We searched for the strain along [11-20] under uniaxial stress at which MgZnGe2O6 (R3) had a mean nearest-neighbour distance of 1.901 Å, allowing a deviation of 0.001 Å. All runs used PBEsol in GPAW. We restricted ourselves to -2.4, -1.6, -0.8 and 0 %, because no calculations could be carried out at any other setting.

We started at 0 % and got 1.909 Å. At this point the value was too high. We knew that stretching a crystal usually moves its atoms apart, so we chose −0.8 % as the next setting, on the side that this pointed to. It gave 1.905 Å.

A straight line through the last two runs reached the target at about −1.60 %. The nearest setting available was −1.6 %, which gave 1.901 Å. Since this was close enough to the target of 1.901 Å, no further runs were needed.